**Selection among crystals that contain magnesium by minimum direct gap**

Among 12 crystals that contain magnesium, one with a minimum direct gap of 3.923 eV, within 0.200 eV, was searched for by calculating candidates one by one with HSE06 in VASP. The crystal structures used here had previously been relaxed with PBEsol.

The mean atomic mass of each candidate is already known and listed below.

```
candidate           mean atomic mass (u)
MgPb7S8 (P2/m)                     108.2
Mg2TeS (P6_3mc)                     52.1
Mg3Hg2SeS4 (R3m)                    68.1
MgPb2SeS2 (P3m1)                    97.0
MgZn3CdSe5 (R3m)                    72.8
BaCaMg4Sb4 (P2/m)                   76.2
Mg4SiSnO8 (P3m1)                    26.6
Mg3As2 (P-3m1)                      44.6
MgSnO3 (R-3)                        38.2
Mg5HgTe4Se2 (P3m1)                  82.5
RbMg2AsSe (I-4m2)                   57.6
MgHg2SeS2 (P3m1)                    94.8
```

Earlier results for crystals that contain magnesium show that those with a higher mean atomic mass mostly have a smaller minimum direct gap, and this trend guided the choice of candidates.

The first candidate, MgHg2SeS2, gives a minimum direct gap of 0.785 eV. The result falls short of the target. Moving to a lower mean atomic mass, we calculated MgSnO3 (38.2 u) and obtained 4.593 eV. From the last two results, a straight line meets the target at a mean atomic mass of roughly 48.2 u. Among those left, Mg3As2 is nearest with 44.6 u, and its result is 1.709 eV. With the results in hand and the search rule applied, the wanted crystal is expected to have a mean atomic mass between 38.2 u and 44.6 u. Among the candidates not yet tried, none lies in that range, and the search therefore ends here. The closest value was found for MgSnO3, namely 4.593 eV.